The task: find, among 12 crystals that contain tungsten, a crystal whose density of states near the Fermi level equals 0.31 states/eV per atom to within 0.02 states/eV per atom. rev-vdW-DF2 calculations in CP2K handle one candidate at a time. The mean atomic mass is known beforehand for every candidate, as the table shows.

```json
[
  {"candidate": "NbW2CN2 (Cm)", "mean atomic mass (u)": 83.4},
  {"candidate": "TaWN2 (Pmm2)", "mean atomic mass (u)": 98.2},
  {"candidate": "TaNbWSi6 (Fmm2)", "mean atomic mass (u)": 69.6},
  {"candidate": "AgW (CsCl type)", "mean atomic mass (u)": 145.9},
  {"candidate": "TiWMoSi6 (Fmm2)", "mean atomic mass (u)": 55.1},
  {"candidate": "TaWTeS3 (P3m1)", "mean atomic mass (u)": 98.1},
  {"candidate": "WC (wurtzite)", "mean atomic mass (u)": 97.9},
  {"candidate": "AgW3 (P2/m)", "mean atomic mass (u)": 164.8},
  {"candidate": "TaCr2WP4 (Amm2)", "mean atomic mass (u)": 74.1},
  {"candidate": "TaWTe4 (P-6m2)", "mean atomic mass (u)": 145.9},
  {"candidate": "WSe2 (CdI2 type)", "mean atomic mass (u)": 113.9},
  {"candidate": "NbW2Si5Ge (Cm)", "mean atomic mass (u)": 74.8}
]
```

Earlier results on crystals that contain tungsten guide the search. In that group, crystals whose mean atomic mass is higher mostly have a higher density of states near the Fermi level.

The search begins with TaCr2WP4 and obtains 0.45 states/eV per atom. Too high, so we turn to a lower mean atomic mass and pick TiWMoSi6 (55.1 u). The result is 0.33 states/eV per atom. This meets the target 0.31 states/eV per atom, so this crystal is the one we look for. The search ends after two runs.